Which of these 10 crystals that contain antimony has a minimum direct gap of 1.549 eV, within 0.060 eV? The minimum direct gap is calculated with HSE06 in PySCF, one candidate at a time. Before these calculations, all structures had been relaxed with r2SCAN. The candidates and their known values of mean atomic mass are listed below.

| candidate | structure | mean atomic mass (u) |
|---|---|---|
| Al2SbP | R3m | 51.67 |
| Li3Sb | P6_3/mmc | 35.65 |
| GaInSb2 | P-4m2 | 107.02 |
| B2SbAs | R3m | 54.58 |
| YNiSb | half-Heusler | 89.79 |
| NbFeSb | half-Heusler | 90.17 |
| K3Sb | Fm-3m | 59.76 |
| AlIn3Sb2As2 | C2 | 95.60 |
| AlGa2InSb4 | Pmm2 | 96.04 |
| InAlSb2 | P3m1 | 96.33 |

The choice is guided by earlier results for crystals that contain antimony, where the minimum direct gap is mostly smaller when the mean atomic mass is higher.

The search begins with InAlSb2, at 0.939 eV.

The result is below the target, so the next candidate should have a lower mean atomic mass. YNiSb, with 89.79 u, comes out at 1.532 eV.

This is the crystal the search was after, found after two runs.